# Picking out one of the point defects in crystals that contain phosphorus by its defect formation energy

The aim is to find, among 13 point defects in crystals that contain phosphorus, a crystal whose defect formation energy is 3.65 eV to within 0.20 eV. Each candidate is calculated in turn with PBEsol using Quantum ESPRESSO 7.5. The candidates and their outward shifts of the neighbours, as obtained in earlier calculations, are as follows:

| candidate | crystal structure | defect | mean outward shift of neighbours (Å) |
|---|---|---|---|
| In4AsP3 | Amm2 | As vacancy, cell of 31 atoms | -0.3 |
| YPbPS | P4/mmm | S-on-P antisite, cell of 32 atoms | 0.1 |
| ScRuP | P-62m | Sc-on-Ru antisite, cell of 27 atoms | 0.1 |
| GaP | rock salt | Ga vacancy, cell of 31 atoms | 0.1 |
| AlP | wurtzite | Al vacancy, cell of 35 atoms | -0.1 |
| Ga2In2AsP3 | R3m | In vacancy (next to 4 P), cell of 31 atoms | -0.3 |
| GaInP2 | P3m1 | In vacancy, cell of 35 atoms | -0.4 |
| B2PN | P3m1 | B vacancy (3-fold site), cell of 35 atoms | 0.4 |
| RbTiPBr2 | P-6m2 | Br-on-P antisite, cell of 35 atoms | 0.2 |
| AlInP2 | P-4m2 | In vacancy, −1% biaxial strain in the (001) plane, cell of 31 atoms | -0.3 |
| AlGaPN | Pmm2 | Ga-on-Al antisite, cell of 32 atoms | 0.0 |
| CaCo2P2 | I4/mmm | Ca vacancy, cell of 24 atoms | 0.0 |
| Al6AsP5 | P-4m2 | P-on-As antisite, cell of 48 atoms | -0.1 |

In earlier results for point defects in crystals that contain phosphorus, those with a larger outward shift of the neighbours have mostly had a lower defect formation energy, and this guides the choice here.

The search begins with the P-on-As antisite in Al6AsP5, for which the defect formation energy is -0.32 eV. Being too low, this calls for a candidate with an outward shift of the neighbours that is smaller. The As vacancy in In4AsP3, at -0.3 Å, gives 2.39 eV. Drawing a straight line through the two most recent results suggests an outward shift of the neighbours near -0.4 Å, so the next candidate is the In vacancy in GaInP2, with -0.4 Å, which yields 3.59 eV. This is the crystal we were looking for, so the search stops here.